The question is at which pressure the longitudinal speed of sound of CaO (rock salt) reaches 8.608 km/s, within 0.050 km/s. I answered it with LDA calculations in VASP 6.6.1. The setup allows runs at 0, 4, 8, 12 and 16 GPa and at no other settings.

I started at 0 GPa, which gives 8.337 km/s. With the first run at the limit of the range giving a value that was too low, every remaining setting lies on one side of it. Next in line was 4 GPa, which gave 8.622 km/s. That is close enough to 8.608 km/s, so no further runs are needed. An interpolation between the runs places exactly 8.608 km/s at about 3.80 GPa.